This search determines which of 15 crystals of space group Cmmm reaches a volume per atom of 19.44 Å³ within 0.60 Å³. The volume per atom is obtained with PBE in the unnamed plane-wave code, for one candidate per run. The mean atomic mass of each candidate is already known and is listed below.

\begin{tabular}{lr}
\hline
candidate & mean atomic mass (u) \\
\hline
MgS & 28 \\
SrB2 & 36 \\
Zr5N & 78 \\
Rh & 103 \\
MgSi2N2 & 22 \\
Al4Cl & 29 \\
AgSi2 & 55 \\
CaSi2N2 & 25 \\
In & 115 \\
AlGaC4N4 & 20 \\
SiGe6 & 66 \\
HfBr & 129 \\
BP & 21 \\
Lu & 175 \\
Ag & 108 \\
\hline
\end{tabular}

In earlier results for crystals of space group Cmmm, crystals with a higher mean atomic mass mostly also had a larger volume per atom, and this is used to direct the search.

The first candidate is Rh. Its volume per atom is 16.47 Å³. The value is too low. HfBr, with its higher mean atomic mass of 129 u, is calculated next and yields 22.77 Å³. Linear estimate: target at mean atomic mass ≈ 115 u. Nearest remaining candidate: In, mean atomic mass 115 u. Result: 28.48 Å³. For In, the deviation from the target increased, against the expected tendency. This shows that mean atomic mass is not the only factor. The search proceeds. To lower the result, Ag is chosen, whose mean atomic mass is lower (108 u). Its value is 19.64 Å³. The search is complete: the crystal sought has been identified after four runs.